## Search among crystals of three elements for a chosen basal-plane lattice thermal conductivity at 300 K

Question: which of 16 crystals of three elements has a basal-plane lattice thermal conductivity at 300 K of 49 W/(m K), within 2 W/(m K)? Method: PET-OMat-S in UPET, one candidate per run. Earlier calculations provide these values of the transverse speed of sound:

| candidate | structure | transverse speed of sound (km/s) |
|---|---|---|
| AlCuO2 | R-3m | 3.861 |
| MgZn3Se4 | P3m1 | 2.271 |
| CsCd4P3 | P4/mmm | 1.672 |
| In2BP3 | I-4m2 | 2.922 |
| AlGaBi2 | R3m | 1.811 |
| KIrS2 | P-3m1 | 2.598 |
| GaAlP2 | P-4m2 | 3.919 |
| BPO4 | I-4 | 5.053 |
| Al2InAs3 | P3m1 | 2.795 |
| MgHgTe2 | I-42d | 1.482 |
| CaMg2P2 | P-3m1 | 4.194 |
| Al2InP3 | P3m1 | 3.542 |
| Al2SbP | P-4m2 | 3.211 |
| Ga3In5Sb8 | I-4m2 | 1.917 |
| Al6SbP5 | P3m1 | 3.829 |
| MgGeO3 | R-3 | 4.359 |

Within crystals of three elements, the basal-plane lattice thermal conductivity at 300 K is mostly higher where the transverse speed of sound is higher. Earlier results show this trend. It guides which candidate comes next.

The search starts with Al2InP3. The result is 38 W/(m K). The value falls short. Moving to a higher transverse speed of sound, the next candidate is CaMg2P2 (4.194 km/s). It gives 7 W/(m K). The result for CaMg2P2 moved away from the target, against the rule of thumb. The transverse speed of sound is not all that counts. Next, BPO4, picked for its higher transverse speed of sound of 5.053 km/s because the last value was too low. It returns 50 W/(m K). This crystal is the match. The search took three runs.